At which share of Co replaced by Rh does the lattice parameter a of Co2CuAg (Cm) come to 2.6319 Å, within 0.0050 Å? This is determined below with PBEsol in the unnamed code. The settings considered here are restricted to 0, 25, 50, 75 and 100 %.

At 25 %, a value of 2.6211 Å is obtained. The value is too low. To determine which way the setting should be changed, a further run is performed at 75 %, which gives 2.6848 Å. The target is bracketed by 25 % and 75 %. At 50 %, which lies in between, 2.6343 Å is obtained. The result is therefore sufficiently close to the target of 2.6319 Å, and no further runs were needed.